Out of 10 films that contain oxygen, I looked for one with an ionisation energy of 1.7 eV, within 0.2 eV. Each candidate was calculated in turn using r2SCAN in VASP. Before these calculations, the structures were relaxed using a different method, PBE.

For each of the candidates, the band gap is known from previous calculations. These values are given below.

```
candidate     crystal structure                     film  band gap (eV)
MgHf2O5(010)               Cmcm                   10.4 Å            4.1
HfSnO4(100)             P-42_1m                    9.7 Å            2.9
Al4GeO8(001)               C2/m                   15.2 Å            2.5
HfSn3O8(010)               Cmmm                    6.9 Å            2.1
Cs2O(11-20)                R-3m                    6.4 Å            0.9
Sr2PdO3(100)               Immm                    3.6 Å            0.8
Ge3SeO5(001)                  –  11 Å, Se at the surface            1.6
MgBe3O4(010)                 Cm                    7.1 Å            4.6
Ta2O5(010)                 Cmmm                   13.1 Å            1.3
TaNO(001)                P2_1/c                   10.3 Å            2.2
```

Among films that contain oxygen, previous results show that the ionisation energy is mostly higher where the band gap is larger, so the choice was guided by the band gap. The first candidate is Ta2O5(010), and its ionisation energy comes out as 5.9 eV. Since the result is too high, I moved to Sr2PdO3(100), whose band gap is smaller at 0.8 eV, and this gives 1.7 eV. Since this is within the tolerance, the search ended here with the crystal that was being looked for, having needed two runs.